Among 10 crystals of space group P2_1/m, the aim is one with a formation energy of 0.347 eV/atom, within 0.040 eV/atom. Candidates are calculated one after another with PET-OMAD-S in UPET 0.3.1.

Below is the volume per atom of each candidate, taken from earlier calculations.

```
candidate  volume per atom (Å³)
Si2GeN4                  11.086
ZrTiSi2                  15.977
Pt2SiGe                  15.520
Al2AsP                   22.364
HfTiSi2                  15.679
SiGe3                    21.974
ScGaInN3                 11.061
Si2GeSb4                 31.345
Cu2Pt                    12.712
Al6Se7                   20.516
```

The choice of candidates rests on earlier results for crystals of space group P2_1/m: those with a larger volume per atom mostly have a higher formation energy. ScGaInN3 comes first. The calculation gives -0.658 eV/atom. Below the target. Al2AsP has a larger volume per atom, 22.364 Å³, and gives -0.228 eV/atom. Too low. I moved to a larger volume per atom with Si2GeSb4 (31.345 Å³), which gives 0.345 eV/atom. That meets the target of 0.347 eV/atom, and the search stops after three runs.